Our target is a minimum direct gap of 2.180 eV, with a tolerance of 0.100 eV. The candidates are 12 crystals that contain lead. We compute their minimum direct gaps one by one with HSE06 in VASP. Before these calculations, all structures had been relaxed with PBE.

For all candidates, the mean atomic mass is known in advance. The values are as follows.

| candidate | mean atomic mass (u) |
|---|---|
| HfPbO3 (R3m) | 87 |
| SrZr2PbO6 (Pmm2) | 57 |
| CsRbPb2Br6 (P4/mmm) | 111 |
| CdPb4Te2Se3 (Cm) | 143 |
| Zn2Pb2TeS3 (P3m1) | 96 |
| Pb4Te3Se (R-3m) | 161 |
| Na2Pb6BiSbO12 (R-3) | 82 |
| PbClF (P6_3/mmc) | 87 |
| ZrTi2Pb3O9 (Pm) | 64 |
| Ge4PbTe3Se2 (I4mm) | 104 |
| HfTi2Pb3O9 (P4mm) | 69 |
| Ba2Hf3PbO9 (P4/mmm) | 77 |

Earlier results for crystals that contain lead show a trend. Those with a higher mean atomic mass mostly have a smaller minimum direct gap. We use this to guide the choice.

Step 1: calculate HfTi2Pb3O9. The result is 3.902 eV. That value is too high. A higher mean atomic mass should help, so we try Zn2Pb2TeS3 (96 u). The result is 2.103 eV. That is close enough to 2.180 eV. This crystal is our answer.